Worked exercise: from a list of 12 crystals of space group I-4m2, identify one with a mean nearest-neighbour distance of 3.110 Å, give or take 0.020 Å. The calculations use PBEsol in VASP and are done one by one. Each candidate's mean atomic mass is available in advance, and the values are set out below.

| candidate | mean atomic mass (u) |
|---|---|
| ZrTiS4 | 45 |
| GaIn2SbAs2 | 95 |
| VWO4 | 50 |
| CdHgSeS | 106 |
| AlSb2As3 | 83 |
| MgCd4Se5 | 87 |
| SnBi2Te4 | 150 |
| Zn5Se2S3 | 58 |
| Zn2CdTe3 | 104 |
| CoNi2Pd | 71 |
| Ga2InB2As5 | 65 |
| ZrVRuSi2 | 60 |

Previous results for crystals of space group I-4m2 suggest that a higher mean atomic mass generally accompanies a larger mean nearest-neighbour distance. The choice of candidate is guided by this.

1. Starting with ZrTiS4, the calculation gives 2.425 Å.
2. To bring the value up, we move to CdHgSeS, whose mean atomic mass of 106 u is higher. Its result is 2.569 Å.
3. That is too low, so we turn to a crystal with a higher mean atomic mass: SnBi2Te4, whose mean atomic mass is 150 u. It gives 3.096 Å.

This crystal is therefore the one we wanted, found after three runs.